At which biaxial strain in the (001) plane does Cd4SeS3 (Cm) have a minimum direct gap of 0.852 eV? A deviation of up to 0.005 eV is accepted. The search uses PBE calculations run in VASP. Calculations can be performed at -4.5, -3, -1.5 and 0 % and at no other setting.

A first run at 0 % gives 0.870 eV. Run 1 used the outermost setting. The value was above the target. Settings past this end do not exist. The search therefore continues inward with −1.5 %. This run gives 0.852 eV. This matches the target of 0.852 eV closely enough. The search ends.